Finding the thickness of a film with (100) faces that gives BaLi2GeS4 (I-42m) the wanted mean nearest-neighbour distance

Question for this entry: at which thickness of a film with (100) faces does the mean nearest-neighbour distance of BaLi2GeS4 (I-42m) come to 2.3927 Å (within 0.0010 Å)? I answer it with r2SCAN runs in the unnamed code. Runs are possible at 6.7, 10, 13.4 and 16.7 Å and at no other setting.

At 13.4 Å the result is 2.3966 Å.

The value is above the target. To find out which way to move, I ran 10 Å, which gives 2.3930 Å.

Good enough: the result is within tolerance, and I made two runs in total.